The question here is at which biaxial strain in the (001) plane the Drude plasma energy of HfRh3 (Cu3Au type) reaches 6.24 eV, within 0.01 eV, and we answer it with PBEsol calculations in the unnamed code. The calculations can only be carried out at -3.6, -2.4, -1.2 and 0 %, so the answer has to come from among these settings.

The first run, at −1.2 %, gives 6.11 eV. Since the value is too low and one point alone gives no direction, we try 0 % next, which yields 6.04 eV. Fitting a straight line through the two most recent results gives about −3.4 %, and the nearest setting, −3.6 %, yields 6.24 eV. That is close enough to the target of 6.24 eV, and no further runs are needed.

Below, each run mentioned in the text appears once, in the same order as it was made.

| strain (%) | Drude plasma energy (eV) |
|---|---|
| −1.2 | 6.11 |
| 0 | 6.04 |
| −3.6 | 6.24 |